### Reaching a target mean nearest-neighbour distance in CsRbNaYCl6 (F-43m) by adjusting the biaxial strain in the (001) plane

The question here is at which biaxial strain in the (001) plane the mean nearest-neighbour distance of CsRbNaYCl6 (F-43m) reaches 2.814 Å, within 0.002 Å. We answer it with PBEsol calculations in VASP. The available settings are limited to -2.4, -1.6, -0.8 and 0 %.

Starting at -2.4 %, the result is 2.800 Å. Our current value is too low, and stretching a crystal usually moves its atoms apart. The search therefore moves to -1.6 %, which gives 2.813 Å. This is close enough to the target, and no further runs are needed.